Target: a lattice parameter a of 10.91 Å, within 0.10 Å, among 10 crystals with the spinel structure. Candidates are computed one by one using PET-MAD-S 1.6 in UPET.

Each candidate with its known mean atomic mass:

```
candidate,mean atomic mass (u)
Na2MoO4,29.4
ZnGa2O4,38.4
Al2CdSe4,68.9
Mg2TiO4,22.9
MgIn2O4,45.4
Na2WO4,42.0
CaY2Se4,76.3
MgSc2S4,34.6
Co2NiS4,43.5
Mg2GeO4,26.5
```

For crystals with the spinel structure, earlier results mostly pair a higher mean atomic mass with a larger lattice parameter a, and this guides the search.

The first candidate is CaY2Se4, with a lattice parameter a of 11.99 Å. Above the target, hence Al2CdSe4 next, whose mean atomic mass of 68.9 u is lower. Result: 10.86 Å. At 10.86 Å, Al2CdSe4 satisfies the target of 10.91 Å after two runs.